We want the volume per atom of Cs2PtI6 (Fm-3m) to equal 43.5 Å³, within 0.1 Å³. The setting we vary is the biaxial strain in the (111) plane. Each run is an r2SCAN calculation in VASP 6.6.1. Keep in mind that only a few settings are available. They are -0.75, 0, +0.75 and +1.5 %.

Our starting point is 0 %. There the calculation gives 43.0 Å³. The current value is too low. Here the physics helps, since stretching a crystal usually gives it more volume. The next setting is therefore +1.5 %. It gives 44.0 Å³. Draw a straight line through the last two runs. It reaches the target at about +0.75 %. The nearest available setting is +0.75 %, which gives 43.5 Å³. This value lies within the tolerance. The search ends after three runs.